This entry seeks, among 11 crystals of space group Pmm2, one with a maximum zone-centre phonon frequency without LO shift of 385 cm⁻¹, within 10 cm⁻¹. The maximum zone-centre phonon frequency without LO shift is calculated for one candidate at a time with PET-OMat-S in UPET. The table lists the mean nearest-neighbour distance for each candidate, known from earlier calculations.

```
candidate     mean nearest-neighbour distance (Å)
Fe2CoPt2Ru3                                  2.60
Fe2Ni2PdPt3                                  2.63
TiWGe2                                       2.68
ZrTi2MoSi4                                   2.59
TaNb3As2N2                                   2.41
TaNbRhRu5                                    2.75
Al8BiAs7                                     2.50
ZrWMo2Si4                                    2.53
Zr3Hf2Ti3Si8                                 2.66
CdHgSeS                                      2.62
V2GeSnH2                                     2.11
```

For crystals of space group Pmm2, earlier results show that the maximum zone-centre phonon frequency without LO shift is mostly lower where the mean nearest-neighbour distance is larger. This rule guides which candidate comes next. Starting with Fe2Ni2PdPt3 gives 237 cm⁻¹. The value is below the target. A candidate with a smaller mean nearest-neighbour distance, ZrWMo2Si4 at 2.53 Å, gives 421 cm⁻¹. On a straight line through the previous two results, the target falls at a mean nearest-neighbour distance of about 2.55 Å. Next is ZrTi2MoSi4 (2.59 Å), giving 388 cm⁻¹. That value meets the target of 385 cm⁻¹, so this crystal is the one looked for.